We want to know at which share of Na replaced by W the lattice parameter a of Na (Pm-3n) comes to 5.094 Å, allowing 0.006 Å either way. PBE calculations in GPAW 26.7.0 will tell us. Keep in mind that runs exist for 0, 12.5, 62.5, 87.5 and 100 % only.

At 62.5 %, the first calculation gives 5.331 Å. This value is above the target. With only one point, the direction is not yet clear, so we try 12.5 % next and get 6.164 Å. From a straight line through the last two points, the target should lie near 77 %. The closest setting we can use is 87.5 %, and there the result is 5.092 Å. This is within the tolerance, so the search ends here.